Quantum ESPRESSO 7.5 calculations with PBE guide the search. The target is a lattice parameter b of 4.200 Å for AlIn7As6P2 (Pm), within 0.006 Å. We vary the pressure. Our data set gives results at 0, 2, 4 and 6 GPa only.

We start at 0 GPa. The result is 4.289 Å. Here pressure usually shortens the lattice parameters. Our result is too high, so 2 GPa is the sensible next step. It yields 4.243 Å. The linear estimate from the last two runs is about 3.9 GPa. The nearest setting we can use is 4 GPa. The result is 4.201 Å. That is close enough to 4.200 Å, and we stop here after three runs.

Each run from the steps above has one row in the table. The rows follow the order of the runs.

```
pressure (GPa)	b (Å)
0	4.289
2	4.243
4	4.201
```